At which biaxial strain in the (001) plane does the density of FeCoW2O8 (P2) reach 7.379 g/cm³, give or take 0.010 g/cm³? Calculations with PBE in VASP can answer that. Results can be obtained for 0, +1, +2 and +3 % and nothing in between.

The search opens at 0 %, with a result of 7.562 g/cm³. The value so far is too high. Since stretching a crystal usually lowers its density, the next setting to try is +2 %, which gives 7.377 g/cm³. With this result inside the tolerance, the search is complete after two runs. An interpolation between the runs suggests that exactly 7.379 g/cm³ would come at about +1.98 %.